## Searching among crystals that contain vanadium for a given maximum zone-centre phonon frequency without LO shift

Our task is to find, among 11 crystals that contain vanadium, a crystal whose maximum zone-centre phonon frequency without LO shift is 415 cm⁻¹, within 10 cm⁻¹. Each candidate is calculated in turn with PET-OMAD-S, using UPET. Before any calculation, we already know the mean atomic mass of each candidate, as listed below.

| candidate | structure | mean atomic mass (u) |
|---|---|---|
| Ti3V3Al2C4 | P3m1 | 33.2 |
| LaVO4 | I4_1/amd | 42.3 |
| Ti2VMoSi4 | Pmmm | 44.4 |
| Nb2VC3 | P-3m1 | 45.5 |
| VMoSi4 | C2/m | 43.2 |
| NbVN2 | Pmm2 | 43.0 |
| Ta2VN3 | P-6m2 | 75.8 |
| VAlFe2 | Heusler | 47.4 |
| NbVMo2 | F-43m | 83.9 |
| HfTi2VSi4 | Pmmm | 54.7 |
| Zr2V2ReW | C2/m | 109.1 |

To choose the next candidate, we use a trend seen in earlier results for crystals that contain vanadium: where the mean atomic mass is higher, the maximum zone-centre phonon frequency without LO shift is mostly lower.

1. Starting with NbVN2, we obtain 613 cm⁻¹.
2. Since we are above the target, we choose a crystal with a higher mean atomic mass. HfTi2VSi4, at 54.7 u, gives 391 cm⁻¹.
3. A straight line through the last two results puts the target at a mean atomic mass of about 53.4 u. Among the crystals left, VAlFe2 comes nearest, with 47.4 u, and it gives 386 cm⁻¹.
4. Contrary to the rule of thumb, VAlFe2 took us further from the target. The mean atomic mass is evidently not the only factor, so we carry on. We fall short of the target, so the next candidate is VMoSi4, with a lower mean atomic mass of 43.2 u. Its result is 420 cm⁻¹.

This value is within the tolerance, so this crystal is the one we wanted.